## Screening crystals that contain gallium by lattice thermal conductivity at 300 K

The runs below search 10 crystals that contain gallium for one with a lattice thermal conductivity at 300 K of 23 W/(m K), within 1 W/(m K). Candidates are taken in turn, and each is calculated with r2SCAN in the unnamed code.

The table below shows the Debye temperature of every candidate, as known from earlier calculations.

| candidate | structure | elastic Debye temperature (K) |
|---|---|---|
| Ga2InSbAs2 | P3m1 | 276 |
| GaAlAs2 | P3m1 | 370 |
| Ga2O3 | R-3c | 627 |
| Ga5InAs6 | P3m1 | 325 |
| Al3GaIn2Sb6 | P3m1 | 252 |
| Ga2SbP | P-4m2 | 336 |
| GaAgSe2 | I-42d | 201 |
| Al2GaInSb4 | P-4m2 | 261 |
| Ga3InAs4 | P-43m | 317 |
| Ga2InAs2P | P3m1 | 327 |

In earlier results for crystals that contain gallium, a higher lattice thermal conductivity at 300 K mostly appears together with a higher Debye temperature, and the search used this relation to decide which candidates to calculate.

The search starts with Al3GaIn2Sb6, whose lattice thermal conductivity at 300 K comes out at 14 W/(m K).

The result is too low. A crystal with a higher Debye temperature is chosen next, namely GaAlAs2, with 370 K, and the calculation gives 37 W/(m K).

A straight line through the last two results puts the target at a Debye temperature of about 298 K. Of the candidates left, Ga3InAs4 comes closest, with 317 K, and gives 23 W/(m K).

With this the search ended, since this crystal meets the target of 23 W/(m K), after three runs in total.